# Which of the crystals of space group Imm2 has the wanted band gap

Using HSE06 in VASP, we calculate the band gap of 10 crystals of space group Imm2 one by one until one reaches 1.1 eV, within 0.1 eV.

For each candidate, the mean nearest-neighbour distance is already known from previous calculations:

| candidate | mean nearest-neighbour distance (Å) |
|---|---|
| Ga3Sb2As5 | 2.49 |
| Al4GaAs3P2 | 2.41 |
| Be8S7O | 1.95 |
| Al2GaAs3 | 2.46 |
| TaNbAs2 | 2.60 |
| Cu2SiSeS2 | 2.21 |
| Ga3In2As5 | 2.49 |
| Al2Ga3As5 | 2.46 |
| Ga2BAs2P | 2.18 |
| Al2GaN3 | 1.89 |

Earlier data on crystals of space group Imm2 show a tendency that helps here. Those with a larger mean nearest-neighbour distance mostly have a smaller band gap, and the next candidate is chosen accordingly. We begin with TaNbAs2. Its band gap comes out as 0.0 eV. The result falls short, and the next choice is Al4GaAs3P2, whose mean nearest-neighbour distance of 2.41 Å is smaller. It yields 2.1 eV. The value is too high. A larger mean nearest-neighbour distance should help, so Ga3Sb2As5 (2.49 Å) is next. Its result is 1.1 eV. This crystal is the one that was looked for, so the search ends here.